## Matching a target volume per atom in SrBiO3 (P2_1/c) through the biaxial strain in the (001) plane

The question is at which biaxial strain in the (001) plane the volume per atom of SrBiO3 (P2_1/c) reaches 15.927 Å³, within 0.050 Å³. I answered it with calculations using PET-OMAD-S in UPET. As for the grid, it covers 0, +1.5, +3 and +4.5 % and nothing in between, since no other settings could be run.

At 0 %, the first calculation comes out at 15.322 Å³. Here the physics helps: stretching a crystal usually gives it more volume. With the current value too low, the search moves to +1.5 %, giving 15.613 Å³. The last two results, joined by a straight line, hit the target at roughly +3.1 %. So next is +3 %, giving 15.922 Å³. That is within tolerance of the target, so the search stops here.